The aim is to find the pressure at which MgO (rock salt) has a mean nearest-neighbour distance of 2.092 Å, within 0.002 Å. Each run is a PET-OMat-S+D3(BJ) calculation in UPET 0.3.1. A run can be set up at 0, 3, 6 and 12 GPa, but not at any other setting.

The search starts at 0 GPa. The result is 2.106 Å.

So far the result is too high. It is known that pressure usually brings the atoms closer together. This points to 3 GPa as the next setting, which gives 2.092 Å.

This is within the tolerance, and the search ends after two runs.